Which share of Mg replaced by Cd brings the lattice parameter c of Mg10InAs (Amm2) to 15.842 Å within 0.002 Å? PET-OMAD-S runs in UPET decide it. Settings other than 0, 3.33, 5 and 10 % cannot be run.

At 0 % the result is 15.814 Å.

Since the first run already sat at an end of the range and came out too low, the search can only move the other way. 5 % gives 15.841 Å.

The target of 15.842 Å is met within tolerance, so the search stops here.